Target: a minimum optical phonon frequency of 351.51 cm⁻¹ for AlAs (zinc blende), within 0.60 cm⁻¹, set by biaxial strain in the (001) plane. Runs use PBE in VASP 6.6.1. Settings other than -1.5, -0.75, +0.75 and +1.5 % are not available.

The first run, at +1.5 %, gives 338.20 cm⁻¹. With the first run at an extreme setting giving too low a value, the search can continue on one side only. It continues with +0.75 %, which gives 342.12 cm⁻¹. By a straight line through the last two results, the target lies at about −1.05 %. Run at the nearest setting, −0.75 %: 348.68 cm⁻¹. The last two runs, joined by a straight line, reach the target at about −1.40 %. The run at −1.5 %, the nearest setting, yields 351.18 cm⁻¹. This meets the target within the tolerance, and no further runs are needed.